To find a crystal with an effective electron mass of 0.10 mₑ, within 0.01 mₑ, among 11 crystals of space group P3m1 that contain nitrogen, the candidates are calculated successively with PBEsol in the unnamed code. For each candidate, the minimum direct gap has been determined in earlier calculations. These values are collected below.

| candidate | minimum direct gap (eV) |
|---|---|
| ScAlIn4N6 | 0.70 |
| YAl2Ga3N6 | 2.12 |
| ScAl2Ga3N6 | 2.61 |
| HfCdN2 | 1.11 |
| YSc4BN6 | 1.74 |
| ScIn3N4 | 0.57 |
| ScAl2InN4 | 1.56 |
| Al4GaB7N12 | 2.74 |
| AlGaInN3 | 0.82 |
| Y3Ga2InN6 | 0.93 |
| YGaInN3 | 1.41 |

In earlier results for crystals of space group P3m1 that contain nitrogen, the minimum direct gap and the effective electron mass mostly rise together, those with a larger minimum direct gap having a larger effective electron mass. This serves as a guide to the choice.

For ScAl2InN4, the first candidate, the calculation yields 0.28 mₑ. Being too high, this value points to a crystal with a smaller minimum direct gap. ScAlIn4N6, with 0.70 eV, is calculated next and gives 0.12 mₑ. A straight line through the preceding two results meets the target at a minimum direct gap of approximately 0.59 eV. The candidate closest to this is ScIn3N4, with 0.57 eV, and it yields 0.11 mₑ. Accordingly, this is the crystal that was looked for, and no further candidates need be examined.